Adjusting the share of Sc replaced by Ti to set the lattice parameter a of ScN (rock salt)

The task here is to find the share of Sc replaced by Ti at which the lattice parameter a of ScN (rock salt) comes to 4.5005 Å, within 0.0020 Å. We answer it by calculation with optB88-vdW in Quantum ESPRESSO. For this question the available settings are 0, 3.7, 6.25 and 12.5 %, and the answer must be drawn from among them.

At 12.5 %, the starting point, the result is 4.4617 Å.

The first run used a setting at one end of the available range, and its value came out too low. Only the settings on one side of it therefore remain, and the next is 6.25 %, which gives 4.4807 Å.

This is closer, but not yet close enough. Going further in the same direction, to 0 %, we obtain 4.5014 Å.

That is within the tolerance, and the search stops here.

An interpolation between the runs places the exact value of 4.5005 Å at about 0.27 %.